Target: a volume per atom of 10.562 Å³ for LaYAl2O6 (P4/mmm), within 0.020 Å³. The setting to vary is the pressure. All runs use MACE-MPA-0 in MACE. Settings are fixed in advance. They are 0, 2.5, 5 and 7.5 GPa, and runs are possible at these only.

The first run is at 0 GPa. It gives 10.689 Å³. The value so far is too high. It is known that pressure lowers the volume per atom. The next setting is therefore 5 GPa. It gives 10.428 Å³. A linear estimate from the last two runs points to about 2.4 GPa. The closest setting that can be used is 2.5 GPa. The result there is 10.555 Å³. With 10.555 Å³ at 2.5 GPa, the target of 10.562 Å³ is reached. That took three runs.